This search determined the thickness of a film with (10-10) faces at which the ionisation energy of HgTe (wurtzite) equalled 5.10 eV within 0.01 eV, using r2SCAN in GPAW 26.7.0. The available settings were limited to 4, 8, 12 and 15.9 Å, and no runs were made at other values.

The first run, at 12 Å, gave 5.12 eV. The result was too high, and by itself it could not show the direction to take. A run at 8 Å followed and gave 5.13 eV.

The last step had gone the wrong way, so the next run was made on the other side, at 15.9 Å. It gave 5.10 eV. With this value inside the tolerance, the search was complete after three runs.